The question addressed here is at which biaxial strain in the (100) plane the mean nearest-neighbour distance of Zn11Cd (Pmm2) reaches 2.7468 Å, within 0.0020 Å, and calculations with VASP 6.6.1 at the PBE level are used to answer it. It should be kept in mind that the available settings are limited to -0.5, 0, +0.5 and +1 %.

The first run, at +0.5 %, gives 2.7568 Å. The result so far was too high, and since stretching a crystal usually moves its atoms apart, the next run used −0.5 %, which gave 2.7422 Å. The last two results, joined by a straight line, point to a setting of about −0.18 %. The nearest one, 0 %, gives 2.7524 Å. No available setting satisfies the target of 2.7468 Å. The results for the adjacent settings −0.5 % and 0 % lie on either side of it without coming within the tolerance, and the nearer of them, −0.5 %, gives 2.7422 Å. Interpolating linearly between the two suggests that the target would be reached at about −0.27 %.

For reference, the table below lists every run discussed so far, arranged in the sequence in which it was performed.

```
strain (%)  mean nearest-neighbour distance (Å)
0.5                                      2.7568
−0.5                                     2.7422
0                                        2.7524
```